We searched for the pressure that brought the mean nearest-neighbour distance of ZnSe (zinc blende) to 2.4354 Å, to within 0.0009 Å, using Stillinger-Weber calculations in LAMMPS 22 Jul 2025. Only a fixed set of settings was available for the simulations: 0, 0.5, 1 and 1.5 GPa.

The first run, at 0 GPa, gave 2.4547 Å. With the current value too high, the search drew on a basic fact: pressure usually brings the atoms closer together. Following it, the next run was made at 1 GPa and gave 2.4419 Å. A linear estimate from the last two runs put the target near 1.51 GPa, so the run was made at 1.5 GPa, the closest setting available. It gave 2.4357 Å. With that, the target of 2.4354 Å was met, and the search stopped.